### Screening films with (11-20) faces by ionisation energy: a guide for beginners

Suppose we need a crystal with an ionisation energy of 5.386 eV, within 0.040 eV, and we have 11 films with (11-20) faces to choose from. The ionisation energy is calculated with PBE in GPAW 26.7.0 with local orbitals, one candidate at a time. For these calculations we started from crystal structures that had been relaxed with PBEsol.

The table below lists the band gap of all candidates, taken from calculations done earlier.

```
candidate         crystal structure                    film  band gap (eV)
CdGeAsP(11-20)                  R3m                   4.1 Å           1.17
Cd2AsI(11-20)                   R3m                   4.5 Å           2.24
Ga2SbAs(11-20)                  R3m                   4.2 Å           1.32
ZnBeS2(11-20)                   R3m                   5.4 Å           2.62
CdPbTe2(11-20)                 R-3m                   8.8 Å           0.60
GaAlN2(11-20)                  P3m1                   7.9 Å           2.18
Na2BiSbS4(11-20)                  –  8 Å, Sb at the surface           1.72
Si2Ge3Sn(11-20)                P3m1         4.0 Å, H-capped           2.12
Na2YBiS4(11-20)                   –   8 Å, Y at the surface           2.72
ZnCdSe2(11-20)                 P3m1                   6.2 Å           2.02
Cd2TeSe(11-20)                 P3m1                   4.4 Å           2.43
```

We can let earlier results guide the search. Among films with (11-20) faces, those with a larger band gap have mostly also shown a higher ionisation energy. Our first choice is Cd2TeSe(11-20). Its ionisation energy turns out to be 5.609 eV. The result is too high. Following our rule, we turn to Si2Ge3Sn(11-20), which has a smaller band gap of 2.12 eV, and obtain 4.875 eV. From a linear estimate based on the last two results, the target lies at a band gap of about 2.34 eV. Among those left, Cd2AsI(11-20) is nearest (2.24 eV) and gives 5.404 eV. That is close enough to 5.386 eV, which makes this crystal the one we wanted. We needed three runs to find it.